**Share of Al replaced by In and the volume per atom of Al4GaSb5 (Imm2)**

We seek the share of Al replaced by In for which the calculated volume per atom of Al4GaSb5 (Imm2) equals 31.026 Å³ within 0.200 Å³. All runs use PBEsol in VASP 6.6.1. The setting can take only the values 0, 25, 50, 75 and 100 %, and each run uses one of these.

Starting at 100 %, the calculation gives 33.370 Å³. An extreme setting was used first, and the value it produced is above the target. Because no setting lies further out, the search proceeds inward to 50 %, which gives 31.156 Å³. Since this value is within the tolerance, no further run is needed. In total, the search took two runs.